A target formation energy among crystals that contain aluminium

Target: a formation energy of -2.8806 eV/atom, within 0.1000 eV/atom. Candidates: 12 crystals that contain aluminium. Each is calculated in turn with LDA in the unnamed plane-wave code. Below is the volume per atom for each candidate, as found in earlier calculations.

```
candidate     structure  volume per atom (Å³)
AlGa4In3P8          R3m                 21.53
VAlO3               R3c                  8.97
MnAlNiRh           Pmmm                 12.22
SrZrAl2O6         I-42m                  9.79
AlGa2InSb3As         Cm                 27.69
BaZrAl2O6           R32                 10.43
Al3Cd             P-6m2                 17.10
LaScAl2O6        P4/mmm                  9.78
Al5Ag              P2/m                 15.85
AlBSbN            P-6m2                 16.10
Al2In4PN5          P3m1                 14.86
BaHfAl2O6           R32                 10.40
```

Earlier results for crystals that contain aluminium show that those with a larger volume per atom mostly have a higher formation energy. This guides the choice of candidate. Al5Ag comes first. Its formation energy is -0.0214 eV/atom. The last result is too high. A smaller volume per atom points to VAlO3 (8.97 Å³), which gives -2.8883 eV/atom. This crystal meets the target of -2.8806 eV/atom, and the search ends after two runs.